Among 12 crystals of space group Cm, I look for a volume per atom of 12.3 Å³ within 0.5 Å³. Each candidate is calculated in turn with SevenNet-l3i5 in SevenNet.

The mean atomic mass is already known for every candidate and is listed below.

| candidate | mean atomic mass (u) |
|---|---|
| MgZnCd3O5 | 51 |
| GaAl3As4 | 56 |
| Si7Ge3Pb2 | 69 |
| Cr5Te3S5 | 62 |
| Zn4CdSnO6 | 49 |
| ZrSi2SnO8 | 33 |
| Al3GaO6 | 25 |
| Si7Sn | 39 |
| Mg4GeSnSe4O4 | 48 |
| Sc2SiGeO7 | 28 |
| AlGaIn2O6 | 42 |
| Al2In4P3N3 | 54 |

In earlier results for crystals of space group Cm, candidates with a higher mean atomic mass mostly showed a larger volume per atom. I choose the next candidate accordingly.

I start with ZrSi2SnO8, whose volume per atom comes out as 23.3 Å³.

With the result above the target, I move to Al3GaO6, whose mean atomic mass of 25 u is lower. The calculation gives 10.0 Å³.

The last two results, joined by a straight line, place the target at a mean atomic mass of roughly 26 u. I take Sc2SiGeO7, whose mean atomic mass of 28 u is closest, and obtain 12.3 Å³.

This crystal is the one sought, as its value is close enough to 12.3 Å³ to meet the tolerance.